Which of 9 single layers that contain sulfur has an electron affinity of 3.60 eV, within 0.08 eV, is settled here by calculating the candidates one after another with HSE06 in Quantum ESPRESSO. The crystal structures had been relaxed beforehand with PBEsol.

The table below lists the band gap of each candidate, taken from earlier calculations.

| candidate | band gap (eV) |
|---|---|
| ZrHf4TiS12 | 1.47 |
| Cs2S | 1.92 |
| Hf2TiS6 | 1.27 |
| WMoS2O2 | 1.89 |
| MoS3 | 1.05 |
| TaRhS4 | 0.89 |
| NbRhS4 | 0.90 |
| CrCoS2Br2 | 1.40 |
| ZrHf2S6 | 1.76 |

For single layers that contain sulfur, earlier results indicate that a larger band gap usually comes with a smaller electron affinity. The search uses this as a guide.

For TaRhS4, the first candidate, the electron affinity comes out as 5.45 eV.

Since the value is too high, a crystal with a larger band gap is chosen next. This is ZrHf2S6, with 1.76 eV, and it gives 5.14 eV.

To bring the value down, the next candidate is Cs2S, whose band gap is larger at 1.92 eV. The result is 0.77 eV.

Drawing a straight line through the last two results places the target near a band gap of 1.82 eV. The closest remaining candidate is WMoS2O2, with 1.89 eV, which yields 4.24 eV.

After four runs, the search ends without a match. Going by the results so far and the rule that guided the search, the wanted crystal should have a band gap between 1.89 eV and 1.92 eV, yet none of the untried candidates falls in that range. The closest result was that of WMoS2O2, with 4.24 eV.